For Zr2MoN3 (P-3m1), which biaxial strain in the (0001) plane brings the mean nearest-neighbour distance to 2.224 Å? We accept a result within 0.001 Å. Calculations are done with PBEsol, using VASP. The available settings are -2, -1, 0, +1 and +2 %. No other values can be run.

At 0 %, the first run gives 2.218 Å. So far the value is too low. Physics helps here: stretching a crystal usually moves its atoms apart. The next run therefore uses +2 % and gives 2.231 Å. The last two runs define a straight line. It meets the target at roughly +0.9 %. At +1 %, the nearest setting, we get 2.224 Å. The result lies within the tolerance, so the search is over.